**Searching among crystals that contain germanium for a target minimum direct gap**

To find which of 11 crystals that contain germanium reaches a minimum direct gap of 1.745 eV within 0.070 eV, the candidates are calculated one by one with r2SCAN in GPAW.

For each candidate, the mean nearest-neighbour distance is already known from earlier calculations and is given in the following table.

```
candidate                  mean nearest-neighbour distance (Å)
SiGe2Sn (Cm)                                            2.4670
Ge2Sb2Te3S2 (Cm)                                        2.6013
Si3Ge5 (Pm)                                             2.4044
SrAlGeH (P3m1)                                          2.1202
Ge2SnTe2Se (Cm)                                         2.7411
Ge3Sn2Se4S (Cm)                                         2.5888
SiGe (Amm2)                                             2.3861
ZnGeCS (Pmm2)                                           2.0675
Ti2GeO6 (C222)                                          1.7729
HfGeO3 (cubic perovskite)                               2.2097
Si5Ge (P-3m1)                                           2.3692
```

For crystals that contain germanium, earlier results indicate that a larger mean nearest-neighbour distance usually comes with a smaller minimum direct gap. The search uses this as a guide. The first candidate is Ge2Sb2Te3S2, with a minimum direct gap of 0.421 eV. Next comes HfGeO3, chosen for its smaller mean nearest-neighbour distance of 2.2097 Å because the last result was too low, and it yields 2.151 eV. From a straight line through the last two points, a mean nearest-neighbour distance of about 2.3016 Å should meet the target. The nearest candidate left is Si5Ge, at 2.3692 Å, giving 1.393 eV. After three runs, the search ends without a match. Going by the results so far and the rule that guided the search, the wanted crystal should have a mean nearest-neighbour distance between 2.2097 Å and 2.3692 Å, yet none of the untried candidates falls in that range. The closest result was that of Si5Ge, with 1.393 eV.